# Search over biaxial strain in the (100) plane for a specified volume per atom of Si4Ge3Sn4C5 (Pm)

We require the biaxial strain in the (100) plane that brings the volume per atom of Si4Ge3Sn4C5 (Pm) to 16.556 Å³ (tolerance 0.040 Å³). Runs were made with the unnamed code at the r2SCAN level. Runs are limited to -2.25, -1.5, -0.75 and 0 %, and no intermediate settings are available.

The first run, at −2.25 %, gives 16.446 Å³. With the current result too low, the search moves to −1.5 %, because stretching a crystal usually gives it more volume. The new value is 16.630 Å³. Neither −2.25 % nor −1.5 % gives a result within tolerance, although the target of 16.556 Å³ lies between them and no setting sits between the two. The closer of the pair is −1.5 %, with 16.630 Å³. Interpolating linearly gives an estimate of about −1.80 %.